Which of 12 crystals that contain nitrogen has a shear modulus of 147 GPa, within 5 GPa? You calculate the shear modulus for one candidate at a time with PET-MAD-S 1.6+D3(BJ) in UPET.

Previous calculations supply the formation energy of all candidates, listed below.

| candidate | structure | formation energy (eV/atom) |
|---|---|---|
| YSc3Al4N8 | R-3m | −1.780 |
| Sr2NbInN4 | C2/m | −0.896 |
| ScInN2 | C2/m | −1.149 |
| YSc2AlN4 | P2/m | −1.869 |
| RbN3 | P4/mmm | −0.260 |
| Sc2GaN3 | P-3m1 | −1.623 |
| Al2PN | P3m1 | −0.858 |
| YAlN2 | P4/mmm | −1.307 |
| Zn3Si2GeN6 | P31m | −0.567 |
| Zr2TiSnN4Cl4 | Fmm2 | −1.600 |
| Zr2Zn4SiGeN8 | P1 | −0.903 |
| Sc2Al2InN5 | R-3m | −1.467 |

We pick candidates with a simple rule that holds for crystals that contain nitrogen: a higher formation energy usually comes with a lower shear modulus. The first candidate is Sc2Al2InN5, and its shear modulus comes out as 158 GPa. That is too high, so the next candidate has a higher formation energy: YAlN2, with −1.307 eV/atom. It gives 144 GPa. That matches the target of 147 GPa, and the search ends after two runs.